The aim is to identify, among 8 crystals that contain gallium, a crystal whose minimum direct gap is 3.563 eV to within 0.080 eV. Candidates are calculated one after another with HSE03 using VASP 6.6.1. Structural relaxation was carried out separately, with PBEsol, before the properties were computed. The candidates and their known mean atomic mass are as follows.

| candidate | structure | mean atomic mass (u) |
|---|---|---|
| GaIn2N3 | P-3m1 | 56.90 |
| MgGaInO4 | R3m | 38.98 |
| GaCuO2 | P6_3/mmc | 41.32 |
| ScAlGa2O6 | R3 | 30.74 |
| GaP | zinc blende | 50.35 |
| Al2Ga5As6P | R3m | 63.08 |
| Ga2InN3 | Immm | 49.38 |
| Al3Ga2Sb2As3 | R3m | 68.87 |

The search draws on a tendency seen in earlier results for crystals that contain gallium, where those with a higher mean atomic mass mostly have a smaller minimum direct gap.

The first calculation, for ScAlGa2O6, yields 5.638 eV. To bring the result down, a crystal with a higher mean atomic mass is chosen, namely Ga2InN3 at 49.38 u, and it yields 1.567 eV. A straight line through the last two results puts the target at a mean atomic mass of about 40.24 u. Of the remaining candidates, GaCuO2 comes nearest (41.32 u) and gives 3.519 eV. The result is close enough to 3.563 eV, so this is the crystal that was looked for. The search took three runs.